## Tuning the minimum direct gap of BaTiO3 (R3m) by strain along [0001] under uniaxial stress

The aim is to find the strain along [0001] under uniaxial stress at which BaTiO3 (R3m) has a minimum direct gap of 3.130 eV to within 0.020 eV. Each run is a PBE calculation in FLEUR. No settings other than -2, -1, 0, +1 and +2 % can be run.

At +2 %, the first calculation yields 3.229 eV. Since the first run, at the extreme setting, came out too high, the search can only move in one direction. +1 % comes next and gives 3.143 eV. With the result this close to 3.130 eV, within the tolerance, no further runs are needed. The search took two runs.